# Crystals that contain germanium: search for a crystal with the required electronic permittivity

The task was to find which of 14 crystals that contain germanium has an electronic permittivity of 2.39, within 0.10. The electronic permittivity was calculated for one candidate at a time with PBE in VASP. The table below records the band gap of each candidate, as obtained in earlier calculations.

```
candidate	band gap (eV)
Li4GeO4 (Cmcm)	4.1
Mg2TiGeO6 (R3)	3.2
HfTiGe2O8 (C222)	2.9
ZrGeO4 (P4/nbm)	3.5
GeO2 (P4_32_12)	3.3
GeC2N4 (Pn-3m)	4.4
MgGeO3 (R32)	2.7
GeSnC14 (P-4m2)	1.7
ZrTiGe2O8 (P2)	2.5
ZrGeO4 (I-4m2)	2.8
TiZn2GeO6 (R3)	2.6
ZrHfGeO6 (P3m1)	2.0
SiGe3O8 (P2)	2.2
Zr3GeO8 (C2/m)	2.2
```

Among crystals that contain germanium, earlier data showed band gap and electronic permittivity mostly moving in opposite directions: a larger band gap usually meant a lower electronic permittivity. Candidates were picked accordingly.

Run one was done for ZrTiGe2O8 and gave 4.88. Since the value exceeded the target, Li4GeO4 was chosen for its larger band gap of 4.1 eV. The result was 2.96. Too high. The next candidate, GeC2N4, had a larger band gap (4.4 eV) and gave 2.44. This crystal satisfied the criterion, and the search was closed.